To find which of 14 point defects in crystals that contain selenium has a change in volume per atom of 1.5 % within 0.1 %, I calculated the change in volume per atom for one candidate at a time with rev-vdW-DF2 in Quantum ESPRESSO. For each candidate, the distance to the site's neighbours is known from earlier work. The table lists them.

```
candidate    crystal structure                                                                defect  mean distance to neighbours (Å)
NbWMo2Se8                 Pmm2                                            Sb-doped, cell of 24 atoms                             2.87
Mo2Te3Se                  P3m1                                             P-doped, cell of 24 atoms                             2.43
HfTaSe4                  P-3m1                                            As-doped, cell of 24 atoms                             2.65
WMoTe2SeS                 P3m1                                            Cl-doped, cell of 24 atoms                             2.51
Se5S                        P1                                                                10% Sb                             2.70
Zr2Te3Se                  P3m1                     8.33% I, −0.5% biaxial strain in the (0001) plane                             2.99
Sb2Te2Se                   R3m                                            Pb-doped, cell of 35 atoms                             3.14
CrWSe4                   P-6m2                                            Te-doped, cell of 24 atoms                             2.72
Ga2TeSe                 P6_3mc  Sb-doped, +0.8% biaxial strain in the (0001) plane, cell of 32 atoms                             2.63
Mo2SeS3                  P-6m2                                            Sb-doped, cell of 36 atoms                             2.80
ZnSnTeSe                  P3m1                                            Al-doped, cell of 32 atoms                             2.57
Pt3Te2Se2S2               P3m1                                            As-doped, cell of 36 atoms                             2.55
TiMoSe4                  P-6m2                                                                25% Nb                             2.58
ZrSe3                   P2_1/m                                                              12.5% La                             3.02
```

For point defects in crystals that contain selenium, previous results suggest that the distance to the site's neighbours and the change in volume per atom tend to rise together. So a candidate with a larger distance to the site's neighbours is likely to have a larger change in volume per atom as well. For As-doped Pt3Te2Se2S2, the first one tried, the change in volume per atom is -0.4 %. To bring the value up, the next candidate needs a larger distance to the site's neighbours. That is Sb-doped NbWMo2Se8, with 2.87 Å, which gives 1.5 %. So this crystal is the one, found after two runs.